We want to know at which biaxial strain in the (0001) plane the maximum zone-centre phonon frequency without LO shift of SiGe (P3m1) comes to 491 cm⁻¹, allowing a deviation of 2 cm⁻¹. Calculations with Tersoff in LAMMPS give the answer. The runs can only be made at the following settings: 0, +1.2, +2.4 and +3.6 %.

The search begins with a run at 0 %, which gives 506 cm⁻¹.

The first run was made at an extreme setting, and the result was above the target. This leaves settings on one side only. We therefore try +1.2 % next and obtain 490 cm⁻¹.

This is within the tolerance, so the search ends after two runs.